**Controlling the mean nearest-neighbour distance of CeRu2Si2 (I4/mmm) by biaxial strain in the (001) plane**

At what biaxial strain in the (001) plane does the mean nearest-neighbour distance of CeRu2Si2 (I4/mmm) reach 2.537 Å within 0.001 Å? Runs with r2SCAN in VASP settle this. Calculations are available only at -1.5, -1, -0.5 and 0 %, so the answer must be chosen from these settings.

Starting at 0 % gives 2.541 Å. It is known that stretching a crystal usually moves its atoms apart. The present value is too high, so the search moves to −1 % and obtains 2.533 Å. A linear estimate from the last two results puts the target at about −0.50 %, so the run is made at −0.5 %, the closest setting available, and gives 2.537 Å. This meets the target of 2.537 Å within the tolerance, and no further runs are needed.

A complete list of the runs, in the order they were made, appears in the table below.

```
strain (%)  mean nearest-neighbour distance (Å)
0                                         2.541
−1                                        2.533
−0.5                                      2.537
```